**Adjusting the pressure to reach a target maximum zone-centre phonon frequency without LO shift in AlFeO3 (R32)**

Our goal is a maximum zone-centre phonon frequency without LO shift of 910.75 cm⁻¹ for AlFeO3 (R32), within 2.00 cm⁻¹, and the setting we can change is the pressure. We find it by running rigid-ion Morse calculations in LAMMPS. Before we look for an answer, keep in mind that calculations can only be run at a fixed set of settings, namely 0, 2, 4 and 6 GPa.

The search starts at 0 GPa, where the result is 890.53 cm⁻¹. A value that is too low at an extreme setting narrows the search a good deal: only the settings on one side are left. Following this, we move on to 4 GPa. The calculation gives 906.96 cm⁻¹. The last step went the right way but not far enough, so the next run is at 6 GPa, further on. It gives 914.85 cm⁻¹. Here no available setting gives the target. The neighbouring settings 4 GPa and 6 GPa give results on either side of 910.75 cm⁻¹, yet both fall outside the tolerance. The nearest result comes from 4 GPa, which gives 906.96 cm⁻¹. If we draw a straight line between the two results, it meets the target at about 5.0 GPa.